### Finding the biaxial strain in the (100) plane at which Mg6ZnO7 (C2/m) reaches a target in-plane stress

Which biaxial strain in the (100) plane gives Mg6ZnO7 (C2/m) an in-plane stress of 3.16 GPa, to within 0.30 GPa? This is determined by calculations with SevenNet-l3i5 in SevenNet. No settings other than -1, -0.5, +0.5 and +1 % can be run.

A first calculation at -0.5 % yields -1.62 GPa. The search moves to +0.5 %, because the value is too low and more stretching needs more tensile stress. At +0.5 % the result is 1.57 GPa. From the last two runs, a linear estimate gives roughly +1.00 %. The closest setting that can be used is +1 %. It yields 3.12 GPa. This matches the target within tolerance. Three runs in total.